## Which share of Au replaced by Pt brings AgAu4 (P-1) to the wanted mean nearest-neighbour distance?

We calculate the mean nearest-neighbour distance of AgAu4 (P-1) with PET-OMat-S in UPET at several values of the share of Au replaced by Pt, and stop when it reaches 2.8030 Å within 0.0070 Å. At present the workflow accepts just the settings 0, 25, 62.5, 75 and 100 %.

At 0 %, the first calculation yields 2.9189 Å.

At the outermost setting the first run gives a value that is too high. The remaining candidates all lie on one side, and the next run, with 25 %, gives 2.8600 Å.

Drawing a straight line through the last two results, we expect the target at about 49 %. The closest setting we can use is 62.5 %, which gives 2.8060 Å.

This lies within the tolerance, and the search closes after three runs.